We search 11 crystals that contain iron for one whose density equals 4.878 g/cm³ within 0.200 g/cm³. Each candidate in turn gets a calculation with PBEsol in VASP 6.6.1.

We start from the mean atomic mass of each candidate, which the table gives:

```json
[
  {"candidate": "HoFe2Sn2", "structure": "I4/mmm", "mean atomic mass (u)": 102.8},
  {"candidate": "FeCo2", "structure": "C2/m", "mean atomic mass (u)": 57.9},
  {"candidate": "Fe2NiPt", "structure": "Pmmm", "mean atomic mass (u)": 91.4},
  {"candidate": "LaFeNi4", "structure": "P-6m2", "mean atomic mass (u)": 71.6},
  {"candidate": "NaHf2FeO6", "structure": "Amm2", "mean atomic mass (u)": 53.2},
  {"candidate": "Fe6CoPt", "structure": "Amm2", "mean atomic mass (u)": 73.6},
  {"candidate": "In2Fe2SeC", "structure": "P4mm", "mean atomic mass (u)": 72.1},
  {"candidate": "Fe3Ge2Pb", "structure": "P6/mmm", "mean atomic mass (u)": 86.7},
  {"candidate": "Fe2NCl", "structure": "C2", "mean atomic mass (u)": 40.3},
  {"candidate": "Li2FeCuO4", "structure": "I-4m2", "mean atomic mass (u)": 24.7},
  {"candidate": "BaSrFe4P4", "structure": "Cmmm", "mean atomic mass (u)": 57.2}
]
```

Earlier results for crystals that contain iron show that those with a higher mean atomic mass mostly have a higher density, and this guides the choice of the next candidate.

1. The search starts with HoFe2Sn2, whose density comes out as 8.678 g/cm³.
2. Since the value is too high, we choose In2Fe2SeC, with a lower mean atomic mass of 72.1 u. The calculation gives 6.910 g/cm³.
3. A straight line through the last two results puts the target at a mean atomic mass of about 36.8 u. Among the crystals left, Fe2NCl comes nearest with 40.3 u, and it gives 5.320 g/cm³.
4. Joining the last two results by a straight line, we expect the target at a mean atomic mass of about 31.5 u. Li2FeCuO4, at 24.7 u, lies nearest and gives 4.870 g/cm³.

That matches the target of 4.878 g/cm³, and the search stops after four runs.